The aim of this part of the work was to locate the biaxial strain in the (001) plane for which the mean nearest-neighbour distance of Ta2O5 (Pmm2) equals 1.9427 Å within a tolerance of 0.0010 Å. The calculations were carried out with PBEsol in VASP 6.6.1. Since runs are possible only at 0, +1, +2 and +3 %, the answer is restricted to these values.

The first calculation, at 0 %, gives 1.9339 Å.

It is known that stretching a crystal usually moves its atoms apart. As the current result was too low, this pointed to +2 % as the next setting, and the run there gave 1.9528 Å.

The straight line defined by the last two results crosses the target at approximately +0.9 %, so the next run was made at +1 %, the nearest available setting. It yields 1.9433 Å.

This is close enough to the target of 1.9427 Å to fall within the tolerance, which ended the search.